Among 10 aluminium-doped crystals, we look for one whose substitution energy comes to -1.551 eV, allowing 0.100 eV. The substitution energy is obtained with PET-OMat-S in UPET, candidate by candidate. The table that follows lists the change in volume per atom of each candidate, taken from earlier calculations.

| candidate | crystal structure | defect | change in volume (%) |
|---|---|---|---|
| YScSi2O7 | C2 | Al-doped, cell of 33 atoms | 1.34 |
| Zn2CdSe3 | P3m1 | Al-doped, cell of 24 atoms | 1.09 |
| SnPb5Se6 | P2/m | Al-doped, cell of 24 atoms | -2.53 |
| Y2Si2O7 | C2/m | Al-doped, cell of 33 atoms | 1.30 |
| Si5GeSn2 | R3m | Al-doped, cell of 32 atoms | 0.78 |
| SiSn | R-3m | Al-doped, cell of 28 atoms | 0.67 |
| Hf2GeO6 | C222 | Al-doped, cell of 36 atoms | -0.03 |
| Ga4In2As5P | Pmm2 | Al-doped, cell of 24 atoms | -0.15 |
| Cu2GeO4 | I4_1/amd | Al-doped, cell of 28 atoms | -0.45 |
| LaIrSi3 | I4mm | Al-doped, cell of 25 atoms | 0.76 |

Among aluminium-doped crystals, a larger change in volume per atom has mostly gone together with a higher substitution energy in earlier results, and the search makes use of this. The search starts with Al-doped Zn2CdSe3. Its substitution energy is 0.359 eV. The result lies above the target. The next candidate therefore has a smaller change in volume per atom, namely Al-doped Cu2GeO4 at -0.45 %, and gives -2.453 eV. Fitting a straight line to the last two results gives about 0.04 % as the change in volume per atom for the target. With -0.03 %, Al-doped Hf2GeO6 is the nearest candidate left, and it comes out at -1.594 eV. Here the target of -1.551 eV is met, and the crystal in question has been found after three runs.